The aim here is to find, among 12 crystals that contain sulfur, one with a density of 2.9 g/cm³ to within 0.2 g/cm³. Each candidate is calculated in turn using MACE-MPA-0 in MACE. The mean atomic mass is already known for each candidate and is listed below.

```
candidate     structure  mean atomic mass (u)
KNaS               Pnma                    31
AsS           rock salt                    53
LiGaS2             P3m1                    35
ZrHfS4             R-3m                    66
Mg2HgS3          P6_3mc                    58
Mn2Cu4PtSnS8       Amm2                    58
TaS             WC type                   107
Sr3Zr2Te3S4        I4mm                    80
La2SO2            P-3m1                    68
SnS           rock salt                    75
Cr4FeCuS8         F-43m                    42
Pb4Te2SeS            Pm                   149
```

Earlier results for crystals that contain sulfur show that those with a higher mean atomic mass mostly have a higher density, which helps guide the choice here.

The search opens with Cr4FeCuS8, and its density is 4.0 g/cm³. The last result is too high, which points to a crystal with a lower mean atomic mass. For KNaS, with 31 u, we get 2.0 g/cm³. A straight line through the last two results puts the target at a mean atomic mass of about 36 u. Of the remaining candidates, LiGaS2 (35 u) comes closest, and it gives 2.8 g/cm³. That makes it the crystal the search was after, and it ends after three runs.